## A search of crystals with the rock-salt structure for a target maximum zone-centre phonon frequency without LO shift

We wish to identify which of 9 crystals with the rock-salt structure comes within 10 cm⁻¹ of a maximum zone-centre phonon frequency without LO shift of 333 cm⁻¹. Each candidate is calculated separately in VASP with MS2. For each candidate, the volume per atom is known from earlier calculations and is shown below.

| candidate | volume per atom (Å³) |
|---|---|
| PbTe | 33.597 |
| CaSe | 26.284 |
| ScN | 11.383 |
| BaTe | 43.452 |
| GaAs | 18.321 |
| LaP | 27.501 |
| InN | 12.493 |
| VC | 8.883 |
| SrSe | 30.776 |

Within crystals with the rock-salt structure, earlier results show that the maximum zone-centre phonon frequency without LO shift is mostly lower when the volume per atom is larger. This observation guides the choice that follows.

Our starting candidate is VC, whose maximum zone-centre phonon frequency without LO shift is found to be 548 cm⁻¹. The result lies above the target. We therefore turn to CaSe, which has a larger volume per atom of 26.284 Å³, and obtain 174 cm⁻¹. The last two results define a straight line, which reaches the target at a volume per atom of approximately 18.886 Å³. The remaining candidate nearest to this is GaAs, with 18.321 Å³, and it gives 161 cm⁻¹. The result for GaAs has moved away from the target, contrary to the rule of thumb. This shows that the volume per atom is not the only factor that matters. We are below the target, so we look for a smaller volume per atom. The choice falls on ScN, with 11.383 Å³, which gives 339 cm⁻¹. Its value matches the target of 333 cm⁻¹ within the tolerance, so this crystal is the one we sought.